### Pressure and the lattice parameter c of HfNb5CN5 (P3m1)

The aim is to find the pressure for which HfNb5CN5 (P3m1) has a lattice parameter c of 15.193 Å, to within 0.005 Å. Calculations with r2SCAN, carried out in VASP 6.6.1, serve this purpose. For this purpose, computations are limited to the values 0, 4, 8 and 12 GPa.

At 4 GPa, the first run produces a value of 15.286 Å. It is known that pressure usually shortens the lattice parameters. As the value at this stage is too high, the search proceeds to 8 GPa, which gives 15.246 Å. A linear estimate based on the last two results places the target near 13.3 GPa. The run is therefore made at 12 GPa, the closest available setting, and yields 15.194 Å. This value lies within the tolerance, and the search concludes.

For reference, the runs are tabulated below in the order of their execution.

| pressure (GPa) | c (Å) |
|---|---|
| 4 | 15.286 |
| 8 | 15.246 |
| 12 | 15.194 |